### Using the strain along [11-20] under uniaxial stress to reach a given volume per atom for CaAgAs (P6_3/mmc)

We look for the strain along [11-20] under uniaxial stress that brings the volume per atom of CaAgAs (P6_3/mmc) to 22.911 Å³, with a tolerance of 0.010 Å³, using SevenNet-l3i5 calculations in SevenNet 0.13.0. Calculations can only be run at the following settings: 0, +1, +2 and +3 %.

The first calculation is made at 0 % and gives 22.862 Å³. The value so far is too low. Since stretching a crystal usually gives it more volume, the next setting should be +1 %, which gives 22.912 Å³. As this falls within the tolerance, we stop the search, having made two runs in total.